The mean nearest-neighbour distance of crystals of three elements and the search for a match

Calculations with MACE-MPA-0, run in MACE, are used here to find which of 11 crystals of three elements has a mean nearest-neighbour distance of 2.209 Å, within a tolerance of 0.040 Å, testing one candidate at a time. We already know the mean atomic mass of all candidates. The table lists it.

```
candidate           mean atomic mass (u)
CdPt5As (P4/mmm)                  166.10
In3Sb2As (P-3m1)                  110.48
K2Si4O9 (P-1)                      22.30
ScBiO3 (Cm)                        60.39
TaWC2 (P4/mmm)                     97.20
VGeO4 (Cmmm)                       31.26
CaBi2O6 (P4_2/mnm)                 61.56
Sc2TlP3 (P-6m2)                    64.54
Cd2TeSe (Amm2)                    107.85
HgPb4S5 (I-4m2)                   118.97
LaSO (Cmce)                        62.32
```

Among crystals of three elements, a higher mean atomic mass has mostly gone together with a larger mean nearest-neighbour distance in earlier results, and the search makes use of this.

The calculation for LaSO, the first candidate, gives 2.299 Å.

This is too high, so the next candidate should have a lower mean atomic mass: ScBiO3, with 60.39 u. It gives 2.145 Å.

Too low, so we move to a higher mean atomic mass. The choice is CaBi2O6, whose mean atomic mass is 61.56 u, and its result is 2.177 Å.

This is close enough to the target of 2.209 Å, so this crystal is the one the search was looking for, found after three runs.